This search asks at which biaxial strain in the (0001) plane the in-plane stress of AlInO3 (R3c) reaches -4.43 GPa, within 0.90 GPa. MACE-MPA-0 calculations in MACE answer it. For this question, the data set offers runs at -2, -1, +1 and +2 % and nowhere else.

A first run at +1 % returns 4.13 GPa. Because the value is too high and more stretching needs more tensile stress, the search chooses -2 % next. That run returns -9.26 GPa. A straight line through the last two runs reaches the target at about -0.9 %. The nearest available setting is -1 %, which gives -4.50 GPa. The result is close enough to the target, and no further run is needed.